Task: find the pressure at which Sn2CO2 (I-4m2) has a minimum direct gap of 0.371 eV (tolerance 0.010 eV). Method: PBEsol, in Quantum ESPRESSO 7.5. Runs can be made only at 0, 1.5, 3 and 6 GPa.

The first run is at 0 GPa and gives 0.162 eV. Since the first run already sat at an end of the range and came out too low, every remaining candidate lies on one side of it. Next: 3 GPa. Result: 0.266 eV. The last two runs, joined by a straight line, put the target near 6.0 GPa. Run at 6 GPa, the closest available: 0.374 eV. That meets the target of 0.371 eV within the tolerance, so no further run is needed.